## The biaxial strain in the (0001) plane at which MoTeSe (R3m) attains a chosen density

Here the question is at which biaxial strain in the (0001) plane the density of MoTeSe (R3m) comes to 7.51 g/cm³ (within 0.03 g/cm³). Calculations with PBE+D3(BJ) in GPAW provide the answer. Runs are available at -2.4, -1.2, 0, +1.2 and +2.4 % and at no other settings.

At 0 %, the starting point, the result is 7.74 g/cm³. The value so far is too high. Since stretching a crystal usually lowers its density, the next run moved to +1.2 %, which gave 7.62 g/cm³. From a straight line through the last pair of results, the target should be reached near +2.3 %. The nearest setting available to us is +2.4 %, and it yields 7.50 g/cm³. The result falls within the tolerance, so this setting is the one we keep.